## Finding a crystal with a given longitudinal speed of sound among crystals of space group I-4m2 that contain sulfur

Among 9 crystals of space group I-4m2 that contain sulfur, we look for one whose longitudinal speed of sound equals 4.4 km/s to within 0.1 km/s. The longitudinal speed of sound is calculated with PET-MAD-S 1.6 in UPET, one candidate after another.

The table below gives the volume per atom of every candidate, taken from earlier calculations.

```
candidate,volume per atom (Å³)
Ga2CuPS2,19.22
Zn4HgS5,20.76
In2CuAsS2,23.48
Hg5SeS4,26.84
Ga2CuSbS2,21.94
MgHg4S5,25.41
Cd2HgSeS2,26.77
Ga2CuAsS2,20.10
Mg3Be2Se4S,21.66
```

Our choice is guided by earlier results for crystals of space group I-4m2 that contain sulfur, in which a larger volume per atom mostly went along with a lower longitudinal speed of sound. The first candidate is Ga2CuAsS2, and the calculation gives a longitudinal speed of sound of 5.0 km/s. Since the result is too high, Ga2CuSbS2 comes next. Its volume per atom of 21.94 Å³ is larger. The calculation gives 4.7 km/s. A linear estimate from the last two results places the target near a volume per atom of 23.78 Å³. Among those left, In2CuAsS2 comes closest with 23.48 Å³, and the calculation gives 4.4 km/s. That falls within the tolerance, so the search ends here with this crystal after three runs.